**Finding a match in longitudinal speed of sound among crystals that contain cadmium**

The goal is to find, among 11 crystals that contain cadmium, a crystal whose longitudinal speed of sound is 4.053 km/s to within 0.090 km/s. The longitudinal speed of sound was computed with PET-OMat-S in UPET 0.3.1, candidate by candidate.

Here is the volume per atom for each candidate, taken from earlier calculations:

| candidate | structure | volume per atom (Å³) |
|---|---|---|
| MgZn3Cd3Se7 | R3m | 26.7 |
| MgCdCu2O4 | P3m1 | 13.0 |
| HfCdN2 | I4_1/amd | 12.9 |
| CaZn2CdO4 | Amm2 | 15.5 |
| TaCd3 | Cu3Au type | 19.9 |
| Al2GaCd3As3Se3 | Cm | 26.4 |
| MgCd4Se5 | R3m | 29.3 |
| CdAg2SnTe2Se2 | Aem2 | 32.1 |
| CdMoSnO6 | P312 | 13.3 |
| Mn2Cd4Se3S3 | P3m1 | 26.6 |
| CdPb3Te3Se | Pmmm | 32.4 |

Among crystals that contain cadmium, the earlier data show volume per atom and longitudinal speed of sound mostly moving in opposite directions: a larger volume per atom usually means a lower longitudinal speed of sound. The choice of candidates follows that. Starting with CaZn2CdO4, the calculated longitudinal speed of sound is 5.102 km/s. Since the result is above the target, I picked a crystal with a larger volume per atom, Al2GaCd3As3Se3 with 26.4 Å³, and got 4.221 km/s. Going by a straight line through the last two results, the target sits at roughly 28.5 Å³ in volume per atom. Next is MgCd4Se5 (29.3 Å³), the closest match left, at 3.641 km/s. A straight-line fit to the last two points suggests a volume per atom of about 27.2 Å³. That makes MgZn3Cd3Se7 (26.7 Å³) the best remaining pick, and it comes out at 3.863 km/s. A straight line through the last two results puts the target at a volume per atom of about 24.5 Å³. Of the candidates left, Mn2Cd4Se3S3 is closest (26.6 Å³), and it gives 3.874 km/s. After five runs, I have to report that the search came up empty. The results and the search rule both point to a volume per atom somewhere between 26.4 Å³ and 26.6 Å³, and there's no untried candidate in that interval. Al2GaCd3As3Se3's value of 4.221 km/s was the nearest we got.